# The biaxial strain in the (0001) plane at which Al2In (CdI2 type) reaches a target volume per atom

Runs with WC in SIESTA are used to find the biaxial strain in the (0001) plane at which Al2In (CdI2 type) has a volume per atom of 19.343 Å³, to within 0.050 Å³. Calculations are available only at the following settings: -3, -2, -1 and 0 %.

The first setting tried is 0 %, and the value there is 19.772 Å³. It is known that stretching a crystal usually gives it more volume. With the current value too high, the next run therefore uses -1 % and returns 19.505 Å³. The last two runs, joined by a straight line, point to about -1.6 %. The nearest setting that can be used is -2 %, giving 19.245 Å³. Neither -2 % nor -1 %, which are neighbouring settings, gives a result within the tolerance, although the target of 19.343 Å³ lies between their values. The better of the pair is -2 %, giving 19.245 Å³. Interpolating linearly, the target would be met at about -1.6 %.